This entry follows a search through 10 crystals that contain gallium for a Young's modulus of 94.24 GPa, within 8.00 GPa. Each candidate is calculated in turn with PET-OMat-S, using UPET 0.3.1.

Earlier calculations give the mean nearest-neighbour distance of each candidate, listed below.

| candidate | structure | mean nearest-neighbour distance (Å) |
|---|---|---|
| GaInBN3 | Imm2 | 1.850 |
| Al2Ga2PN3 | Pm | 1.980 |
| Ga5SbAs4 | Imm2 | 2.508 |
| Ti3GaN4 | Pm-3m | 2.136 |
| AlGaAsN | I2_12_12_1 | 2.094 |
| AlGa2In3P6 | C2 | 2.445 |
| Al3Ga2AsP4 | R3m | 2.391 |
| GaAlN2 | R3m | 1.918 |
| Sr2Al2GaGe | Pmm2 | 2.831 |
| GaFe3N | Pm-3m | 2.012 |

The choice is guided by earlier results for crystals that contain gallium, where the Young's modulus is mostly lower when the mean nearest-neighbour distance is larger. We start with Sr2Al2GaGe, which gives 83.99 GPa. Since that is too low, we pick Ga5SbAs4, whose mean nearest-neighbour distance is smaller at 2.508 Å. Its result is 88.90 GPa. That matches the target of 94.24 GPa, so the search ends here.